At which biaxial strain in the (001) plane does the minimum direct gap of YAl3O6 (C2/m) come to 4.78 eV, within 0.01 eV? Calculations with LDA in GPAW give the answer. Before these calculations, all structures had been relaxed with r2SCAN. Results can be looked up for the settings -3.6, -2.4, -1.2 and 0 %, but not for any intermediate setting.

Starting at 0 %, we obtain 4.56 eV. The first run was made at an extreme setting, and the result was below the target. Only one side of the range is left to try. With -1.2 % the value is 4.69 eV.

A linear estimate from the last two runs puts the target near -2.0 %. We use the closest available setting, -2.4 %, and get 4.78 eV. Since this is within the tolerance, the search is complete.

The table below lists every run described above, in the order in which it was made.

| strain (%) | minimum direct gap (eV) |
|---|---|
| 0 | 4.56 |
| -1.2 | 4.69 |
| -2.4 | 4.78 |